The question is at which pressure the lattice parameter c of ZnBeGe2N4 (I-4) reaches 8.653 Å, within 0.003 Å. Calculations with PET-OMat-S in UPET 0.3.1 answer it. Runs are available only at 0, 1.5, 3 and 4.5 GPa.

Run one is at 0 GPa and gives 8.720 Å. The last result was too high. The next setting was chosen on the side indicated by a known effect. That effect is that pressure usually shortens the lattice parameters. With 1.5 GPa, the value is 8.697 Å. A straight line through the last two runs reaches the target at about 4.4 GPa. The nearest available setting is 4.5 GPa. It gives 8.654 Å. This value lies close enough to the target of 8.653 Å. The search is complete.